### Matching a chosen lattice parameter c within crystals of space group P2/c

The search covers 9 crystals of space group P2/c, looking for a lattice parameter c of 6.20 Å give or take 0.03 Å. Each candidate is calculated in turn, with PET-MAD-S 1.6+D3(BJ) in UPET.

Known in advance for every candidate is its mean atomic mass, given here.

| candidate | mean atomic mass (u) |
|---|---|
| ZrI4 | 119.76 |
| SnCl4 | 52.10 |
| ZrPtSe4 | 100.36 |
| HfCl4 | 64.06 |
| TiCl4 | 37.93 |
| ZrCl4 | 46.60 |
| ZrBr4 | 82.17 |
| InAgW2O8 | 59.86 |
| TiBr4 | 73.50 |

Among crystals of space group P2/c, a higher mean atomic mass has mostly gone with a larger lattice parameter c in earlier results. The search uses this as a guide, within crystals of space group P2/c. The first candidate is TiBr4, with a lattice parameter c of 6.31 Å. Too high. The next candidate should have a lower mean atomic mass, so HfCl4 (64.06 u) is tried. It gives 6.22 Å. This is the crystal in question, and the search ends.